At which biaxial strain in the (0001) plane does the mean nearest-neighbour distance of InAlN2 (R-3m) reach 2.126 Å, within 0.002 Å? Calculations with PBEsol in VASP answer this. We can run at -1, 0, +1 and +2 % and at no other setting.

At 0 %, the starting value is 2.139 Å. The value so far is too high. Since stretching a crystal usually moves its atoms apart, the next setting is -1 %, which gives 2.127 Å. This lies close enough to the target of 2.126 Å, and the search is complete after two runs.